Calculations with rev-vdW-DF2 in VASP locate the biaxial strain in the (010) plane at which the density of CuCl2 (Pnnm) comes to 3.314 g/cm³, accepting a deviation of 0.007 g/cm³. We compute this quantity only at -3, -2, -1 and 0 %.

We start at -2 % and obtain 3.363 g/cm³. The value so far is too high. Since stretching a crystal usually lowers its density, the next run uses 0 %, which gives 3.294 g/cm³. Drawing a straight line through the two latest results places the target at about -0.6 %. At the nearest setting, -1 %, we find 3.328 g/cm³. No setting meets the tolerance. The target of 3.314 g/cm³ lies between the results for the neighbouring settings -1 % and 0 %, but neither falls close enough. The closest is -1 %, with 3.328 g/cm³, and a straight line between the two results reaches the target at about -0.6 %.